The aim is to identify, among 14 crystals that contain germanium, one with an effective electron mass of 0.409 mₑ (within 0.030 mₑ), calculating candidates one after another with r2SCAN in the unnamed plane-wave code. The band gap of each candidate, known from earlier calculations, is listed in the following table.

```
candidate     structure  band gap (eV)
FeAg2GeSe4       Pmn2_1           0.45
Sr3GeSe            P3m1           0.79
Ti2SiGeO8            C2           4.58
HfGeO4          P-42_1m           3.26
Zr2GeO6            Immm           1.27
MgGeO2           P2_1/m           2.80
HfSiGeSnO8         Imm2           2.76
Si13Ge               R3           0.76
GeSn3S8              C2           2.45
GeSn3O8            C2/m           1.76
Sr2SiGeO6         Fm-3m           2.09
SiGeSnN4             Pm           2.22
Rb2Ag2SiGeO6         C2           1.90
Lu2GeTe           I-42d           0.67
```

Since, for crystals that contain germanium, a larger band gap has mostly been found together with a larger effective electron mass, this trend served as a guide for the choice. To begin, GeSn3O8 is taken, giving an effective electron mass of 0.219 mₑ. Below target. Next is Rb2Ag2SiGeO6, chosen for its larger band gap (1.90 eV), with the result 0.414 mₑ. This crystal is therefore the one sought, and the search ends here.